## Finding the uniaxial strain along z that gives BeS (zinc blende) a chosen minimum direct gap

Let's find the uniaxial strain along z at which the minimum direct gap of BeS (zinc blende) hits 6.14 eV, within 0.01 eV. We use the unnamed code with r2SCAN for each run. Keep in mind that runs are possible only at -2.5, -2, -1 and 0 %, and at no other setting.

Starting at 0 %, we get 6.22 eV. Since the first run sat at one end of the range and its value was already too high, there is only one direction left to go. So we move to -1 %, which gives 6.18 eV. From the last two runs, a linear estimate says about -2.00 %. We go to -2 %, as close as we can get, and the result is 6.14 eV. This is close enough to 6.14 eV, and we can stop after three runs.